Which of these 12 aluminium-doped crystals reaches a maximum gap near the Fermi level of 5.56 eV, to within 0.20 eV? Candidates were calculated one by one, PBEsol in VASP.

For reference, here is the distance to the site's neighbours of every candidate, taken from earlier calculations:

```
candidate  crystal structure                      defect  mean distance to neighbours (Å)
GaCuSe2                I-42d  Al-doped, cell of 32 atoms                            2.414
ZnBe3Te4                 R3m  Al-doped, cell of 32 atoms                            2.634
Si5GeN8                   Pm  Al-doped, cell of 28 atoms                            1.823
CsCdBr3             P6_3/mmc  Al-doped, cell of 30 atoms                            2.539
Sn2PbC3                 P3m1  Al-doped, cell of 24 atoms                            2.065
SiCO4                 C222_1  Al-doped, cell of 24 atoms                            1.733
HfSiSn2O8               Cmm2  Al-doped, cell of 48 atoms                            1.972
SiGe             zinc blende  Al-doped, cell of 32 atoms                            2.447
SiO2                      P1  Al-doped, cell of 24 atoms                            1.737
ZrZnO3                   R3c  Al-doped, cell of 40 atoms                            1.876
Ga2InN3               P6_3mc  Al-doped, cell of 36 atoms                            1.933
Zn3P2S8                P-4n2  Al-doped, cell of 26 atoms                            2.276
```

Among aluminium-doped crystals, a larger distance to the site's neighbours has mostly gone with a smaller maximum gap near the Fermi level in earlier results, so the search uses that. First candidate: Al-doped Sn2PbC3, with a maximum gap near the Fermi level of 0.20 eV. That is below target. Next is Al-doped SiCO4, with a smaller distance to the site's neighbours of 1.733 Å. Result: 6.20 eV. A straight line through the last two results puts the target at a distance to the site's neighbours of about 1.768 Å. The closest remaining candidate is Al-doped SiO2 (1.737 Å), which gives 5.53 eV. The answer is Al-doped SiO2, with 5.53 eV against a target of 5.56 eV, after three runs.